We need the pressure that brings the mean nearest-neighbour distance of NbSi2C3 (P3m1) to 1.914 Å, within 0.001 Å. Runs are made with r2SCAN in VASP 6.6.1. Results can be obtained only for 0, 3, 6 and 9 GPa.

Start at 6 GPa. Result: 1.922 Å. It is known that pressure usually brings the atoms closer together. The value is too high, so 9 GPa is the next setting. It gives 1.914 Å. The target was 1.914 Å. This result is within the tolerance, so the search stops.